The target is a maximum zone-centre phonon frequency without LO shift of 666.2 cm⁻¹, within 20.0 cm⁻¹, and the candidates are 8 crystals of space group P6_3mc. Calculations with PET-OMat-S in UPET are run for one of them at a time.

From earlier calculations we already know the volume per atom of every candidate. They are collected here.

```
candidate  volume per atom (Å³)
TaBC2                      10.8
Ge3Sn                      27.1
VBC2                        9.1
NbBC2                      10.6
Zn2SeS                     21.9
AgPbN                      18.5
ScAuC                      15.3
KCdSb                      40.6
```

Among crystals of space group P6_3mc, a larger volume per atom has mostly gone with a lower maximum zone-centre phonon frequency without LO shift in earlier results. We use this to decide which candidate to try.

First we calculate Ge3Sn and obtain 251.9 cm⁻¹. Since the value is too low, we pick a candidate with a smaller volume per atom. That is TaBC2, at 10.8 Å³, which yields 837.1 cm⁻¹. From a linear estimate based on the last two results, the target lies at a volume per atom of about 15.6 Å³. The nearest remaining candidate, ScAuC with 15.3 Å³, gives 453.8 cm⁻¹. Here the search comes to an end, and without a result. What the computations and the guiding rule tell us is that the volume per atom of the wanted crystal lies between 10.8 Å³ and 15.3 Å³. None of the candidates still untried sits in that range. For reference, the closest we got was 837.1 cm⁻¹, for TaBC2, across three runs in total.